Here the task is to find which pressure gives TaSe2 (P6_3/mmc) a volume per atom of 20.68 Å³, within 0.09 Å³, and LDA calculations in GPAW 26.7.0 do the work. Now, runs can be done at 0, 1, 2 and 4 GPa, but not at any other setting.

Our opening run at 2 GPa yields 20.09 Å³. What we have so far is too low. Physics helps here: pressure lowers the volume per atom. Following that, the next setting is 0 GPa, and it gives 20.87 Å³. Now we know the target sits between 0 GPa and 2 GPa, so we try 1 GPa, which lies between them, and get 20.43 Å³. No available setting reaches the target. Between 0 GPa and 1 GPa, which are neighbours, the results straddle 20.68 Å³ without either landing within the tolerance. The closer result belongs to 0 GPa, at 20.87 Å³, and if we draw a straight line between the two points, the target falls at about 0.4 GPa.